**The strain along [100] under uniaxial stress at which CaCdS2O8 (Amm2) reaches a given band gap**

At what strain along [100] under uniaxial stress does the band gap of CaCdS2O8 (Amm2) come to 3.242 eV, within 0.010 eV? This is answered by calculations with LDA, carried out in SIESTA. The geometries were not relaxed with the method used for the values here, but with PBEsol. Within this data set, results can only be looked up at -1.2, 0, +1.2 and +2.4 %.

Starting at 0 %, the calculation gives 3.332 eV. The value is above the target, and a single run does not show the direction to take. A second run at +2.4 % gives 3.168 eV. From a straight line through the last two points, the target lies at about +1.3 %. The run at +1.2 %, which is closest to that, gives 3.248 eV. This meets the target of 3.242 eV within the tolerance. The search took three runs in total.